Screening crystals of three elements for a target Young's modulus

The aim is to find which of 8 crystals of three elements has a Young's modulus of 9.86 GPa, within 2.00 GPa. The Young's modulus is calculated with MACE-MPA-0+D3(BJ) in MACE, one candidate at a time. The table below gives the mean nearest-neighbour distance of each candidate, taken from earlier calculations.

| candidate | structure | mean nearest-neighbour distance (Å) |
|---|---|---|
| CaZn3O4 | Pmm2 | 2.021 |
| SiSn3C4 | P-43m | 2.019 |
| MoSeS | P-3m1 | 2.451 |
| Cs2GeI6 | Fm-3m | 3.074 |
| GaIn3Sb4 | Pm | 2.740 |
| Bi4Sb2Se3 | P-3m1 | 2.973 |
| WMoTe4 | Cm | 2.711 |
| Bi3SbSe6 | R-3m | 2.866 |

Previous work on crystals of three elements indicates that a larger mean nearest-neighbour distance usually accompanies a lower Young's modulus. This relation helps decide which candidate to try next.

Starting with CaZn3O4, we obtain 72.58 GPa.

To bring the value down toward the target, we move to a larger mean nearest-neighbour distance with MoSeS, whose mean nearest-neighbour distance is 2.451 Å. Its result is 94.33 GPa.

The calculation for MoSeS did not follow the rule of thumb, as its result lies further from the target. The mean nearest-neighbour distance is thus only a rough guide, and the search proceeds. Since the last result is too high, Cs2GeI6 is chosen next for its larger mean nearest-neighbour distance of 3.074 Å. The calculation gives 10.00 GPa.

This crystal is therefore the one that was looked for, and the search ends here.